Finding the biaxial strain in the (0001) plane that gives AlIn3O6 (R3) a target mean nearest-neighbour distance

At which biaxial strain in the (0001) plane does the mean nearest-neighbour distance of AlIn3O6 (R3) reach 2.0247 Å, within 0.0020 Å? Calculations with PBE in GPAW 26.7.0 answer this. Calculations are available only at the following settings: -1.6, -0.8, 0, +0.8 and +1.6 %.

A first calculation at 0 % yields 2.0179 Å. So far the result is too low. It is known that stretching a crystal usually moves its atoms apart. The search therefore continues with +1.6 % and obtains 2.0341 Å. A straight line through the last two runs reaches the target at about +0.67 %. The nearest available setting is +0.8 %, which gives 2.0259 Å. That falls within the tolerance, which ends the search. It took three runs in total.